Which of 15 films that contain gallium has an ionisation energy of 7.094 eV within 0.050 eV is determined by PBEsol calculations in VASP 6.6.1, one candidate at a time.

From earlier calculations, the candidates have the following mean nearest-neighbour distances.

| candidate | crystal structure | film | mean nearest-neighbour distance (Å) |
|---|---|---|---|
| AlGaO3(10-11) | R-3 | 16.1 Å | 1.8485 |
| AlGaInP3(010) | Cm | 7.9 Å | 2.3673 |
| Al2GaSb3(010) | Imm2 | 13.1 Å | 2.6592 |
| GaAl3N4(010) | Cm | 7.8 Å | 1.8497 |
| Ga5As3P2(010) | Cm | 7.9 Å | 2.3738 |
| Ga5P4N(100) | Imm2 | 3.7 Å | 2.1134 |
| Al2Ga3Sb5(100) | Imm2 | 8.7 Å | 2.6469 |
| Al2Ga3Sb2As3(11-20) | R3m | 4.1 Å | 2.4512 |
| GaInSbP(11-20) | R3m | 8.5 Å | 2.4606 |
| AlGa2P3(100) | Imm2 | 7.7 Å | 2.3316 |
| Ga4CdSb4S(11-20) | R3m | 4.3 Å | 2.5185 |
| GaBSb2(11-20) | R3m | 4.0 Å | 2.3052 |
| Sc2GaN3(110) | I4/mmm | 6.6 Å | 2.1222 |
| Ga2AsN(11-20) | P3m1 | 5.4 Å | 2.0336 |
| GaIn4As5(11-20) | R3m | 4.2 Å | 2.5342 |

Earlier results for films that contain gallium show that those with a larger mean nearest-neighbour distance mostly have a lower ionisation energy, which guides the choice. The ionisation energy of GaInSbP(11-20), the first candidate, comes out as 4.883 eV. Since the value falls short of the target, AlGaO3(10-11) follows, with a smaller mean nearest-neighbour distance (1.8485 Å) and a result of 7.071 eV. This crystal satisfies the target within tolerance and is the one sought.